### Tuning the minimum direct gap of NaNbO3 (P4mm) by shear strain between [001] and [110]

At what shear strain between [001] and [110] is the minimum direct gap of NaNbO3 (P4mm) equal to 2.872 eV, within 0.010 eV? We answer with PBEsol runs in Quantum ESPRESSO. We may compute the crystal at 0, +1.8, +3.6 and +5.4 % and at no other setting.

We begin at +3.6 % and obtain 2.901 eV. One run above the target fixes no direction, so a second is made at +5.4 %, giving 2.951 eV. A straight line through the last two runs reaches the target at about +2.6 %. The nearest available setting is +1.8 %, which gives 2.834 eV. Between +1.8 % and +3.6 % the result passes 2.872 eV, but no available setting lies within the tolerance. Best: +3.6 %, giving 2.901 eV. A straight line through the two results gives about +2.8 % for 2.872 eV.